Reaching a chosen lattice parameter c in TiCu (P4/nmm) by adjusting pressure

Our aim is to tune the pressure until the lattice parameter c of TiCu (P4/nmm) equals 5.73 Å within 0.01 Å, with every step computed using PET-OMAD-S in UPET 0.3.1. For this question we are restricted to runs at 0, 2, 4, 6 and 8 GPa.

The search opens with a run at 0 GPa, and the result is 5.82 Å.

The result up to this point is too high. It is known that pressure usually shortens the lattice parameters, so the setting has to be shifted accordingly, and with 4 GPa the calculation gives 5.76 Å.

The linear estimate based on the two most recent runs is about 6.0 GPa. Since 6 GPa is the nearest setting available, we calculate there and find 5.73 Å.

This lies within the tolerance of the target, so the search ends here.